Which of 12 crystals of space group C222 has a mean nearest-neighbour distance of 1.409 Å within 0.050 Å? To answer this, the mean nearest-neighbour distance was calculated candidate by candidate using PBE in VASP.

For all candidates, the mean atomic mass is already known and is given in the following table.

```
candidate     mean atomic mass (u)
Cr2MoGe6                      70.6
TaW2Si6                       79.7
Al4Ga2SbAs4P                  58.3
YNb2V4Sn6                     91.6
Ge2BiSb3Se8                   96.5
Ge2BiSb3Te8                  124.3
Al8Cu2PtRu                    53.3
Sn2CO6                        38.4
Hf3TiO8                       59.3
Mg3Te2Se                      67.8
TiC2O6                        18.7
Nb2MnSi6                      45.5
```

Among crystals of space group C222, a higher mean atomic mass has mostly gone with a larger mean nearest-neighbour distance in earlier results, and the selection was made accordingly.

The search starts with Hf3TiO8, which gives 2.017 Å.

This is above the target, so a crystal with a lower mean atomic mass was chosen next: Sn2CO6, whose mean atomic mass is 38.4 u. It gives 1.643 Å.

Connecting the last two results by a straight line gives a mean atomic mass of about 25.3 u for the target. The next candidate, TiC2O6 (18.7 u), gives 1.429 Å.

With this result within the tolerance, the search is complete. It required three runs.